**A volume per atom to order: choosing from crystals that contain tin**

My aim was a crystal with a volume per atom of 12.5 Å³, within 0.4 Å³, chosen from 11 crystals that contain tin. I calculated each candidate's volume per atom in turn with PBE+U in VASP 6.6.1.

Each candidate's mean atomic mass was available before the search:

```
candidate,structure,mean atomic mass (u)
Mn3SnPbO9,Cc,45
MnSn2O4,spinel,51
GdIn2Ru4Sn4,I-42m,115
SrTi2SnO6,P4/mmm,40
GdCo4Ge2Sn4,Fmm2,92
CrAg4SnO6,P6_322,58
Gd3CuSnS7,P6_3,73
EuCo2NiSn2,P-62m,94
Mn2SnO4,Imma,42
Cr2Sn2O7,I4_1/amd,41
V4Sn2O9F2,C2/m,37
```

Among crystals that contain tin, earlier results suggest that a higher mean atomic mass mostly goes with a larger volume per atom. That gave me a way to choose. The first candidate is Mn3SnPbO9, and its volume per atom comes out as 13.7 Å³. The value is too high, so the next candidate has a lower mean atomic mass: SrTi2SnO6, at 40 u, giving 12.5 Å³. That value is what I was looking for, so the search ends with this crystal.